Calculations with PBE, performed in VASP 6.6.1, are used to find the biaxial strain in the (001) plane at which ZnCoNiSn (P4mm) has an in-plane stress of 3.7 GPa, allowing a deviation of 0.4 GPa. Calculations are available only at the settings -2.4, -1.2, +1.2 and +2.4 %.

Starting at -2.4 %, the calculation produces -3.7 GPa. At this stage the value was too low. It is known that more stretching needs more tensile stress. The search therefore turned to -1.2 %, and the result was -2.0 GPa. From the last two runs, a linear estimate puts the target at roughly +2.8 %. At +2.4 %, the nearest setting available, the result is 3.8 GPa. This meets the target of 3.7 GPa within the tolerance, and the search concludes after three runs.

The following table summarizes every run in the order in which it was performed.

\begin{tabular}{lr}
\hline
strain (\%) & in-plane stress (GPa) \\
\hline
-2.4 & -3.7 \\
-1.2 & -2.0 \\
2.4 & 3.8 \\
\hline
\end{tabular}